Which of 10 crystals of three elements has a volume per atom of 11.8 Å³, within 0.7 Å³? The volume per atom is calculated for one candidate at a time with PBE in VASP. The following table gives the known mean atomic mass of every candidate.

```json
[
  {"candidate": "Mg2Ti2O3 (P-3m1)", "mean atomic mass (u)": 27},
  {"candidate": "HfTi2Ge3 (P-6m2)", "mean atomic mass (u)": 82},
  {"candidate": "BaCd3Se4 (I4/mmm)", "mean atomic mass (u)": 99},
  {"candidate": "Sb2Te4O (C2/m)", "mean atomic mass (u)": 110},
  {"candidate": "ZrB3As4 (Im-3m)", "mean atomic mass (u)": 53},
  {"candidate": "Al4Co3Ni (P4/mmm)", "mean atomic mass (u)": 43},
  {"candidate": "Ge5SnSe6 (P-3m1)", "mean atomic mass (u)": 80},
  {"candidate": "In2SbSe3 (P6/mmm)", "mean atomic mass (u)": 98},
  {"candidate": "PrMgH (P-6m2)", "mean atomic mass (u)": 55},
  {"candidate": "Mg3CdSe4 (P-6m2)", "mean atomic mass (u)": 63}
]
```

Within crystals of three elements, earlier work shows that a larger volume per atom is mostly found together with a higher mean atomic mass, and candidates are chosen accordingly.

The first calculation, for BaCd3Se4, yields 26.4 Å³.

With the result above the target, ZrB3As4 follows, having a mean atomic mass of 53 u, which is lower. Its result is 14.9 Å³.

Drawing a straight line through the two latest results gives a mean atomic mass of roughly 41 u. Al4Co3Ni, with 43 u, is nearest among those remaining and returns 11.8 Å³.

The result falls within the tolerance of the target, so this is the crystal being sought.